Solving for the biaxial strain in the (10-10) plane at which Ru (hcp) reaches a target density

Task: find the biaxial strain in the (10-10) plane that brings the density of Ru (hcp) to 12.46 g/cm³. The result may deviate by 0.02 g/cm³. We compute with PBE in VASP 6.6.1. The search is limited to the settings -2.4, -1.6, -0.8 and 0 %.

First run: at 0 %, the value is 12.20 g/cm³. The value so far is too low. We know that stretching a crystal usually lowers its density. The next setting is therefore -1.6 %. It gives 12.46 g/cm³. The target of 12.46 g/cm³ is met within the tolerance. The search stops here.